Using UPET with PET-MAD-S 1.6+D3(BJ), we search for the share of Cd replaced by Mg at which Cd4TeSeS2 (Pm) has a maximum zone-centre vibration frequency of 328.87 cm⁻¹, to within 2.00 cm⁻¹. Runs can be done at 12.5, 50, 87.5 and 100 %, but not at any setting in between or beyond.

The first run, at 87.5 %, gives 370.16 cm⁻¹. The value is above the target, but one run alone cannot tell us which way to move. A second run at 50 % gives 363.18 cm⁻¹. Still short of the target in the same direction, we continue to 12.5 %, which gives 328.99 cm⁻¹. That falls close enough to 328.87 cm⁻¹, and the search is done.